## Tuning the transverse strain of Mo4Se5S3 (Cm) by strain along [010] under uniaxial stress

Exercise: at which strain along [010] under uniaxial stress does the transverse strain of Mo4Se5S3 (Cm) reach -0.15 %, within 0.02 %? We answer this with GFN1-xTB calculations in tblite. Consider only -1, -0.5, +0.5 and +1 %, since runs at any other setting are not possible here.

The run at +0.5 % returns -0.09 %. The current result is too high. It is known that a crystal that is stretched in one direction usually shrinks across it. The search therefore moves to +1 %, which gives -0.19 %. The search ends without a setting that meets the target -0.15 %. The results for the neighbouring settings +0.5 % and +1 % bracket it, yet both lie outside the tolerance. Setting +1 % comes closest, with -0.19 %. By linear interpolation, the target would be reached at about +0.80 %.